Goal: find the strain along [001] under uniaxial stress at which Ba2MgWO6 (Fm-3m) has a mean nearest-neighbour distance of 2.1592 Å, within 0.0020 Å. We use PBE calculations in SIESTA 5.4.2. Values are available at -4.5, -3, -1.5 and 0 %. Other settings have no entries.

We start at -3 %. This gives 2.1391 Å. The value so far is too low. Since stretching a crystal usually moves its atoms apart, the next run uses 0 %. It gives 2.1599 Å. That is within the tolerance. In total the search took two runs.